## Finding a chosen band gap in one of the crystals of three elements

The task is to find a crystal with a band gap of 3.96 eV, within 0.20 eV, among 11 crystals of three elements. Calculations run one by one with G0W0@PBEsol in VASP 6.6.1. Geometry relaxation was done separately, using LDA.

Each candidate's mean atomic mass is known in advance:

```
candidate              mean atomic mass (u)
InCuO2 (P6_3/mmc)                     52.59
LiGaO2 (P4/mmm)                       27.17
Al2AsP (P3m1)                         39.96
Mg2ZnO3 (P-3m1)                       27.00
ScNiSb (half-Heusler)                 75.14
AlB2N3 (P6_3mc)                       15.10
GaIn2N3 (P-3m1)                       56.90
K2ICl (R-3m)                          60.14
MgSnO3 (R-3)                          38.20
GaAlAs2 (P-4m2)                       61.64
InAlN2 (R-3m)                         42.45
```

Guide for this search: among crystals of three elements, those with a higher mean atomic mass mostly have a smaller band gap. This comes from earlier results.

The first candidate is ScNiSb. Its band gap comes out as 0.63 eV. The value is too low, so the search moves to a lower mean atomic mass. InAlN2 has 42.45 u, and its result is 3.17 eV. By a straight line through the last two points, the target lies at a mean atomic mass of about 32.28 u. The next pick is LiGaO2 (27.17 u), which gives 3.58 eV. That is too low. Next comes a crystal with a lower mean atomic mass: Mg2ZnO3, at 27.00 u. It gives 5.55 eV. End of search. The mean atomic mass of the wanted crystal should be between 27.00 u and 27.17 u. That estimate rests on the results and on the search rule. No untried candidate falls in this range. The closest result came from LiGaO2: 3.58 eV. Total: four runs.